At what pressure does the linear thermal expansion coefficient at 300 K of Au (fcc) reach 12.24 ×10⁻⁶/K, to within 0.20 ×10⁻⁶/K? We answer this with calculations using PBEsol in VASP. We can carry out runs at 0, 1.5, 3, 4.5 and 6 GPa and at no other settings.

The search opens with a run at 0 GPa, which gives 14.67 ×10⁻⁶/K.
Starting at an end of the range gave a value that was too high. That leaves a single direction to search in, and the next choice is 1.5 GPa. It yields 13.80 ×10⁻⁶/K.
A linear estimate from the last two runs puts the target near 4.2 GPa. The nearest setting we can use is 4.5 GPa, and it gives 12.27 ×10⁻⁶/K.
This meets the tolerance, and no further runs are needed.